Among 9 crystals that contain sulfur, one is to be found whose minimum direct gap equals 1.003 eV within a tolerance of 0.030 eV. The candidates are calculated one after another, with PBE+D3(BJ) in VASP. The following values of the mean nearest-neighbour distance are available from earlier calculations.

| candidate | structure | mean nearest-neighbour distance (Å) |
|---|---|---|
| Ga8Se5S3 | P3m1 | 2.422 |
| IrS2 | Pnma | 2.324 |
| GeSnSe2S2 | P2/m | 2.522 |
| AlPS4 | P222 | 2.098 |
| ZrS3 | P2_1/m | 2.338 |
| Zr3Se2S4 | P-1 | 2.582 |
| WMoTe2S2 | Cm | 2.514 |
| Hf2Se3S | Cm | 2.599 |
| ZrPtS4 | P2/m | 2.449 |

For crystals that contain sulfur, earlier results indicate that the minimum direct gap is mostly smaller where the mean nearest-neighbour distance is larger. This trend is used in choosing the next candidate.

The search is begun with Hf2Se3S, for which 0.418 eV is obtained. As the result is too low, Ga8Se5S3 is taken next, its mean nearest-neighbour distance of 2.422 Å being smaller. The calculation gives 1.016 eV. This crystal meets the target within the tolerance, and no further candidates are examined after two runs.